The aim of this search is to find which of 10 crystals of four elements has a formation energy of -2.34 eV/atom, within 0.09 eV/atom. The formation energy is calculated with SevenNet-0 in SevenNet 0.13.0 for one candidate at a time.

The known values of the mean atomic mass for the candidates are collected in the following table.

```
candidate   structure  mean atomic mass (u)
Ba3Sc2O5F2     I4/mmm                    52
GaIn2As2P       I-4m2                    80
LiHf2GaO6      P4/mmm                    53
Ti2Co5NiW2     P4/mmm                    82
Sc2GaInO6       P-6m2                    37
Zr4Hf2C3N3       C2/m                    67
BaRu2PbO6      P4/mmm                    64
CsTiSeO          Pmm2                    69
TaAlCoNi         P4mm                    81
TiSnPb2O6        P4mm                    68
```

Among crystals of four elements, earlier results show that those with a higher mean atomic mass mostly also have a higher formation energy. This trend guided the choice of candidates.

For CsTiSeO, the first candidate, the formation energy is -1.66 eV/atom. As this is above the target, the next candidate is BaRu2PbO6, whose mean atomic mass of 64 u is lower. Its calculation yields -1.35 eV/atom. With BaRu2PbO6, the result moved in the direction opposite to the one suggested by the mean atomic mass. The rule of thumb is thus only approximate, and the search proceeds. Since the result lies above the target, the next candidate should have a lower mean atomic mass. This is Ba3Sc2O5F2, with 52 u, and its calculation gives -3.38 eV/atom. A straight line through the last two results puts the target at a mean atomic mass of about 58 u. Of the remaining candidates, LiHf2GaO6 comes nearest, with 53 u, and it gives -2.29 eV/atom. Since this lies within the tolerance, the crystal in question is the one sought, and the search stops after four runs.